Finding a crystal with a given change in volume per atom among silver-doped crystals

Which of 16 silver-doped crystals has a change in volume per atom of 2.36 %, within 0.10 %? We calculate the change in volume per atom one candidate at a time with EAM in LAMMPS.

Below, each candidate is listed with its distance to the site's neighbours from earlier calculations.

```
candidate  crystal structure                                                             defect  mean distance to neighbours (Å)
Cu3Pd             Cu3Au type                                         Ag-doped, cell of 32 atoms                             2.65
Fe6PdPt               P4/mmm                                         Ag-doped, cell of 32 atoms                             2.65
TiAu4                   I4/m                                         Ag-doped, cell of 30 atoms                             2.92
Fe                       fcc                                         Ag-doped, cell of 27 atoms                             2.64
Al2Pt                 I4/mmm  Ag-doped, +1% biaxial strain in the (001) plane, cell of 24 atoms                             2.61
Au                       fcc                                         Ag-doped, cell of 27 atoms                             2.89
Cu                       fcc                                         Ag-doped, cell of 27 atoms                             2.61
AuPt3                   Cmmm                                         Ag-doped, cell of 32 atoms                             2.80
AuPt7                  Fm-3m                                         Ag-doped, cell of 32 atoms                             2.81
Al4CuPt               P4/mmm                                         Ag-doped, cell of 24 atoms                             2.64
Pt                       fcc                                         Ag-doped, cell of 27 atoms                             2.79
NiCu                  P4/mmm                                         Ag-doped, cell of 32 atoms                             2.60
CuAu                  P4/mmm                                         Ag-doped, cell of 32 atoms                             2.79
FePt3                 P4/mmm                                         Ag-doped, cell of 32 atoms                             2.72
Ni                       fcc                                         Ag-doped, cell of 27 atoms                             2.55
Ni5Pd                   C2/m                                         Ag-doped, cell of 36 atoms                             2.63
```

The choice is guided by earlier results for silver-doped crystals: where the distance to the site's neighbours is larger, the change in volume per atom is mostly smaller.

1. For Ag-doped NiCu, the first candidate, the result is 2.16 %.
2. Since the result falls short, the next pick has a smaller distance to the site's neighbours: Ag-doped Ni at 2.55 Å, yielding 2.39 %.

That matches the target of 2.36 %, and the search among crystals stops here.